Which of the crystals that contain sulfur comes closest to a target minimum direct gap

Which of these 13 crystals that contain sulfur has a minimum direct gap of 3.24 eV, give or take 0.05 eV? One candidate at a time, PBEsol calculations in GPAW answer that. Structures came from an earlier relaxation with r2SCAN. Each candidate's mean atomic mass is already available and listed here.

| candidate | mean atomic mass (u) |
|---|---|
| Zn4SeS3 (Pmm2) | 54.58 |
| NbCu3S4 (I-42m) | 51.47 |
| CuBSeS (P-4) | 46.35 |
| MgCu2SiSe3S (Cm) | 56.06 |
| MgCdC2S6 (R-3) | 35.31 |
| ZnAg2SiS4 (Pmn2_1) | 54.68 |
| Al2CuAuS4 (I-4) | 55.34 |
| MgCd3S4 (I-42m) | 61.22 |
| ZrHfSn2S8 (C2/m) | 63.63 |
| Zn6Se5S (Cm) | 68.27 |
| MgS (P6_3mc) | 28.18 |
| AlCuSeS (P-4) | 50.39 |
| ZnCu2SiS4 (I-4) | 43.60 |

Going by earlier results for crystals that contain sulfur, those with a higher mean atomic mass mostly have a smaller minimum direct gap. This guides which one to try.

Starting with Zn4SeS3, the result is 1.69 eV. That is too low, so a crystal with a lower mean atomic mass comes next: MgS, whose mean atomic mass is 28.18 u. It gives 3.22 eV. It falls within the tolerance, so the crystal has been found.